**Crystals of space group I-42d screened for a target elastic constant C11**

We search 8 crystals of space group I-42d for one whose elastic constant C11 equals 298.55 GPa within 8.00 GPa. Each candidate requires a calculation with PET-OMAD-S+D3(BJ), carried out in UPET.

For each candidate, the formation energy has already been calculated. These values are collected in the following table.

```
candidate  formation energy (eV/atom)
Zr2SiN4                        −1.513
Hf2SiN4                        −1.590
Be2SeS                         −0.972
MgGeN2                         −0.772
ZnGeSb2                         0.088
GaAlSb2                        −0.046
InCuTe2                        −0.116
MgSnN2                         −0.537
```

Earlier results for crystals of space group I-42d show that those with a higher formation energy mostly have a lower elastic constant C11. This guides the choice of the next candidate. The calculation for MgGeN2, the first candidate, yields 249.45 GPa. Too low. We move to a lower formation energy and take Be2SeS, whose formation energy is −0.972 eV/atom. The result is 143.41 GPa. The calculation for Be2SeS does not follow the rule of thumb, since it moved away from the target. The formation energy alone is therefore not decisive, and the search continues. Since the value lies below the target, Hf2SiN4 follows, with its lower formation energy of −1.590 eV/atom. It yields 298.19 GPa. This crystal is therefore the one that was sought, and the search ends here.